The task is to find the strain along [001] under uniaxial stress that brings the minimum direct gap of CsRbSc2Se4 (C2/m) to 1.416 eV, within 0.005 eV. Each run uses PBE in VASP 6.6.1. Only the settings -1.5, -1, -0.5 and 0 % are available for this search.

The first run, at 0 %, gives 1.476 eV. The first result, from a setting at the end of the range, lies above the target. The remaining settings all lie on one side, and the search picks -0.5 % from them. This run returns 1.446 eV. By a linear estimate from the last two runs, the target lies at about -1.00 %. At the nearest setting, -1 %, the result is 1.415 eV. With this result inside the tolerance, the search concludes after three runs.